# Finding the biaxial strain in the (0001) plane that gives Ba2SO (R-3m) a chosen mean nearest-neighbour distance

For Ba2SO (R-3m), the mean nearest-neighbour distance is to reach 2.892 Å, within 0.002 Å. The biaxial strain in the (0001) plane needed for this is found with PBEsol calculations in VASP. The available runs are limited to -1, 0, +1 and +2 %.

Starting at 0 %, the value is 2.887 Å. The next run uses +1 % and gives 2.899 Å. This choice follows from the last result, which was too low, and from the fact that stretching a crystal usually moves its atoms apart. The settings 0 % and +1 % are neighbours. The target of 2.892 Å lies between their results. Neither result is within the tolerance. The closest is 0 %, with 2.887 Å. A straight line between the two results reaches the target at about +0.4 %.